Dependence of the volume per atom of PtW3 (Pm-3n) on share of W replaced by Ta

Calculations with EAM, carried out in LAMMPS, are used to find the share of W replaced by Ta that brings the volume per atom of PtW3 (Pm-3n) to 17.431 Å³, within 0.080 Å³. The data cover the settings 0, 16.7, 66.7, 83.3 and 100 % and no others.

The first run, at 100 %, gives 18.119 Å³. Too high a value at the very first setting, which lies at one end of the range, leaves settings on one side only. Of these, 66.7 % is tried next and gives 17.471 Å³. With that, the result lies within the tolerance, and the search stops after two runs.